This section reports on a search for the biaxial strain in its plane at which CdPbO2 (single layer) attains a minimum direct gap of 2.41 eV, with a tolerance of 0.01 eV. All runs use rev-vdW-DF2 in VASP 6.6.1. Runs are possible at -2, -1, 0, +1 and +2 % and at no other settings.

The initial run was made at 0 % and produced 2.55 eV. To determine the direction of change, given that the value is too high, a second run was made at +2 %. It produced 2.62 eV. The last step went in the wrong direction, so the next run was made on the other side, at -1 %. It gave 2.49 eV. A linear estimate from the last two results places the target at about -2.8 %. The run was made at -2 %, the closest setting available, and yielded 2.41 eV. The search is therefore complete, having required four runs in total.